The search ran over 11 crystals that contain niobium, looking for a shear modulus of 100.85 GPa within 3.00 GPa. Candidates were calculated one after another with SevenNet-0 in SevenNet 0.13.0.

Earlier calculations had already given us the volume per atom of all the candidates. They are listed here.

```
candidate    structure  volume per atom (Å³)
TaNbW2           F-43m                 17.06
TaNb3C2N2         C2/m                 11.22
TaNb3C4          Pm-3m                 11.38
TiTaNbAl9           Cm                 15.99
BaCaNb2O6       P4/mmm                 13.80
KLiNb2Se4        P-3m1                 20.88
ZrHfTiNbSi4         Pm                 16.39
BaScNbSnO6         R3m                 14.51
K2NbSbO6         Fm-3m                 13.22
Hf2Nb2CrN5         R3m                 10.93
ZrTi2NbN4       P4/mmm                 10.77
```

The choice was guided by earlier results for crystals that contain niobium, where those with a larger volume per atom mostly had a lower shear modulus. The search began with TiTaNbAl9, at 26.42 GPa. It was too low, so we went for a crystal with a smaller volume per atom. That was ZrTi2NbN4, at 10.77 Å³, and it came out at 114.83 GPa. Going by a straight line through the two latest results, we wanted a volume per atom near 11.60 Å³. That pointed to TaNb3C4, with 11.38 Å³, which gave 135.81 GPa. TaNb3C4 broke the rule of thumb and moved away from the target, so more than volume per atom was at play. The search went on. With the result above the target, we chose BaScNbSnO6, which had a larger volume per atom at 14.51 Å³, and got 38.72 GPa. The linear estimate from the last two results gave a volume per atom of about 12.51 Å³ for the target. Nearest among the rest was K2NbSbO6, at 13.22 Å³, with a result of 101.66 GPa. So this was the crystal we had been looking for.